We are looking for a crystal among 13 crystals that contain oxygen whose density is 4.55 g/cm³, give or take 0.10 g/cm³. Each candidate is calculated separately with MACE-MPA-0+D3(BJ) in MACE. Each candidate comes with a known mean atomic mass, listed below.

```
candidate        structure  mean atomic mass (u)
SnSO                 P2_13                 55.59
Mg3Zn2CdO6              Cm                 34.34
Zn3AlGa2Tl3O12          Cm                 55.60
Ta2AgBiO7           P4/mmm                 71.89
Sc2CdO4             spinel                 38.05
TeH5C9ClO              P-1                 17.19
ZrGeO4              Pmn2_1                 37.98
K2TaNbO6               R3m                 44.80
KLiTa2Al2Bi2O12       I4mm                 53.59
SrCaZr2O6             P4mm                 40.61
LaYAl2O6               R32                 37.78
LaYTa2O8                C2                 59.81
Ga2InBiO6               R3                 55.92
```

The choice is guided by what earlier results show for crystals that contain oxygen: where the mean atomic mass is higher, the density is mostly higher as well.

For K2TaNbO6, the first crystal we try, the result is 5.69 g/cm³.

The value is above the target, so we go to a lower mean atomic mass. LaYAl2O6, with 37.78 u, gives 5.92 g/cm³.

The result for LaYAl2O6 breaks the rule of thumb, a reminder that the mean atomic mass is not the only factor. The search continues. We are above the target. The next crystal, Mg3Zn2CdO6, has a lower mean atomic mass (34.34 u) and gives 4.51 g/cm³.

This crystal meets the target of 4.55 g/cm³ within the tolerance, so we stop after three runs.